## A search for a given density among crystals that contain palladium

Which of 13 crystals that contain palladium has a density of 17.305 g/cm³, within 0.200 g/cm³? The density is calculated with LDA in VASP 6.6.1, one candidate at a time. For every candidate, the mean atomic mass is already available:

```
candidate             mean atomic mass (u)
NiPdO2 (R-3m)                        49.28
Mn2FePd3 (Cmmm)                      80.83
Fe4Co3Pd (Im-3m)                     63.32
Au2PdSn2Sb (P-4m2)                  143.26
CaPd (CsCl type)                     73.25
PdPt (Imma)                         150.75
Pd3Ru2Si10 (I4/mmm)                  53.48
Mn6GaPdN2 (Fm-3m)                    53.38
LaPd5 (P6/mmm)                      111.83
Fe2Ni2Pd5Si (P4/mmm)                 78.93
In3Au2Pd2Sn (Amm2)                  133.74
PdSnSb2 (R3m)                       117.16
Fe2Pd3 (R-3m)                        86.19
```

For crystals that contain palladium, the mean atomic mass and the density mostly rise together in earlier results, with a higher mean atomic mass going with a higher density. The choice below follows this.

We start with Fe4Co3Pd. Its density comes out as 9.355 g/cm³. Too low. A higher mean atomic mass is needed, so PdPt (150.75 u) is next, giving 17.280 g/cm³. Since the result lies within the tolerance, the search is over and this crystal is the one sought.